Which biaxial strain in the (0001) plane gives ZrNbN2 (P-6m2) a density of 8.006 g/cm³, within 0.010 g/cm³? Runs with PBEsol in VASP are carried out until this is settled. The setup permits calculations at -1, -0.5, 0, +0.5 and +1 %, and no other values can be chosen.

The run at 0 % serves as a starting point and gives 7.969 g/cm³. The value obtained so far is too low. Since stretching a crystal usually lowers its density, the next run uses −1 %, which gives 8.088 g/cm³. A straight line through the last two runs reaches the target at about −0.31 %. The nearest available setting is −0.5 %, which gives 8.028 g/cm³. The settings −0.5 % and 0 % are neighbours, and the target of 8.006 g/cm³ lies between their results, but neither result is within the tolerance. The closer of the two is −0.5 %, with 8.028 g/cm³. A straight line between the two results reaches the target at about −0.31 %.